The question is which of 11 crystals that contain zinc has a Debye temperature of 183.0 K, to within 5.0 K. We answer it with Stillinger-Weber calculations in LAMMPS 22 Jul 2025, one candidate at a time.

The table below lists the mean nearest-neighbour distance of each candidate from earlier calculations.

```json
[
  {"candidate": "ZnCd2HgSe4", "structure": "P-4m2", "mean nearest-neighbour distance (Å)": 2.565},
  {"candidate": "ZnCd3SeS3", "structure": "P3m1", "mean nearest-neighbour distance (Å)": 2.474},
  {"candidate": "ZnCd5Se4S2", "structure": "R3", "mean nearest-neighbour distance (Å)": 2.498},
  {"candidate": "Zn3Cd2Te4Se", "structure": "R3m", "mean nearest-neighbour distance (Å)": 2.640},
  {"candidate": "ZnCd2HgSe3S", "structure": "Pm", "mean nearest-neighbour distance (Å)": 2.498},
  {"candidate": "ZnHgSe2", "structure": "R3m", "mean nearest-neighbour distance (Å)": 2.497},
  {"candidate": "ZnCd4HgS6", "structure": "Cm", "mean nearest-neighbour distance (Å)": 2.466},
  {"candidate": "Zn2Hg6Te6SeS", "structure": "R3m", "mean nearest-neighbour distance (Å)": 2.588},
  {"candidate": "Zn2Cd3Hg3Se8", "structure": "Cmm2", "mean nearest-neighbour distance (Å)": 2.537},
  {"candidate": "ZnCd2Hg2Te5", "structure": "Imm2", "mean nearest-neighbour distance (Å)": 2.756},
  {"candidate": "ZnHg3Se2S2", "structure": "Pm", "mean nearest-neighbour distance (Å)": 2.474}
]
```

The choice follows a trend from earlier results for crystals that contain zinc: those with a larger mean nearest-neighbour distance mostly show a lower Debye temperature.

The search begins with ZnCd4HgS6, which yields 296.1 K. To bring the value down, we select Zn3Cd2Te4Se, whose mean nearest-neighbour distance of 2.640 Å is larger, and obtain 210.7 K. This is too high, so we turn to a crystal with a larger mean nearest-neighbour distance: ZnCd2Hg2Te5, with 2.756 Å, gives 167.6 K. Search terminated without result. From the results so far and the search rule, the sought crystal should have a mean nearest-neighbour distance between 2.640 Å and 2.756 Å. None of the untried candidates falls in this interval. Closest value obtained: 167.6 K, for ZnCd2Hg2Te5.